We have 11 crystals of space group C2/m. We want one with a bulk modulus of 79.9 GPa, give or take 8.0 GPa. Each candidate is calculated in turn, using PET-OMat-S in UPET.

From earlier calculations, we have the following values of mean nearest-neighbour distance.

```
candidate      mean nearest-neighbour distance (Å)
TaNb2P3                                     2.5035
PtSn3Se4S4                                  2.5386
Fe2Ni4Pt3                                   2.5787
NiCuAg2Au4Sn4                               2.7403
Sn3Se2S                                     2.9713
Y5Al3N8                                     2.1099
TaNbC2                                      2.2298
CrNiB8                                      1.7895
Si3Ge2SnN8                                  1.8691
Co3PdSi8                                    2.3218
Ni2AgAu                                     2.6799
```

Here a rule from crystals of space group C2/m helps. As the mean nearest-neighbour distance goes up, the bulk modulus mostly goes down in these crystals. We choose accordingly.

First up: TaNb2P3. We get a bulk modulus of 164.5 GPa. Since the value exceeds the target, the next candidate should have a larger mean nearest-neighbour distance. This is Sn3Se2S, at 2.9713 Å, which yields 49.9 GPa. A linear estimate from the last two results points to a mean nearest-neighbour distance near 2.8488 Å. The closest remaining candidate is NiCuAg2Au4Sn4, with 2.7403 Å. Its result is 75.1 GPa. That is our crystal. In total we made three runs.